Target ionisation energy: 7.09 eV, within 0.20 eV. Candidates: 12 films with (100) faces. Calculated one by one, PBEsol, CP2K. Crystal structures: relaxed with PBE first. The values here were calculated on those. The table lists the band gap for each candidate. These values come from earlier calculations.

```
candidate         crystal structure                   film  band gap (eV)
Al3Ga2As3P2(100)               Imm2                  6.0 Å            0.3
Sc2GeTe4(100)                 I-4m2                  8.9 Å            0.6
BaSrZrHfO6(100)                 I-4                  5.9 Å            3.6
GaAlN2(100)                  Pca2_1                 11.0 Å            2.1
Na2PdAs2(100)                  Cmcm                  6.0 Å            0.2
ZrO2(100)                    Pca2_1                  5.3 Å            3.7
TaVO5(100)                   Pmn2_1                  3.8 Å            2.2
Mg2HF3(100)                       –  9 Å, H at the surface            4.2
MgF2(100)                         –  9 Å, F at the surface            6.3
NaBiSeS(100)                 Pmn2_1                  4.2 Å            1.3
SrBr2(100)                     Pnma                 17.3 Å            4.1
LaCuSeO(100)                 P4/nmm                  6.1 Å            1.0
```

We pick using a trend seen before in films with (100) faces. Those with a larger band gap mostly have a higher ionisation energy. The trend is not assumed beyond films with (100) faces.

First calculation, ZrO2(100): 7.42 eV. Over target, so smaller band gap next. Candidate TaVO5(100), band gap 2.2 eV. Result: 7.11 eV. The crystal we looked for is found. The search ends.